**The biaxial strain in the (100) plane at which NiPdSi2 (Pmc2_1) reaches a given mean nearest-neighbour distance**

The question here is what biaxial strain in the (100) plane brings the mean nearest-neighbour distance of NiPdSi2 (Pmc2_1) to 2.3327 Å, within 0.0007 Å. Runs with PBEsol in VASP are used to find it. The settings covered by the runs are 0, +1, +2 and +3 %. No other settings can be checked with this data.

The search starts at 0 %, where the result is 2.3265 Å. The value so far is too low. Since stretching a crystal usually moves its atoms apart, the next run uses +1 %, which gives 2.3326 Å. That meets the target: at +1 %, the result is 2.3326 Å. The search took two runs.